### Finding the biaxial strain in the (001) plane at which Gd2MoSiO8 (I-4) reaches a target mean nearest-neighbour distance

We sought the biaxial strain in the (001) plane at which the mean nearest-neighbour distance of Gd2MoSiO8 (I-4) reaches 1.843 Å, within 0.001 Å, using CHGNet 0.3.0 calculations in the chgnet package. Only the settings -1.5, -0.75, 0, +0.75 and +1.5 % are accessible in the present set of runs.

A first calculation at 0 % results in 1.849 Å.
At this stage the result was too high. It is known that stretching a crystal usually moves its atoms apart, so -1.5 % was chosen next, giving 1.843 Å.
The result agrees with the target of 1.843 Å within the tolerance, so the search stopped here.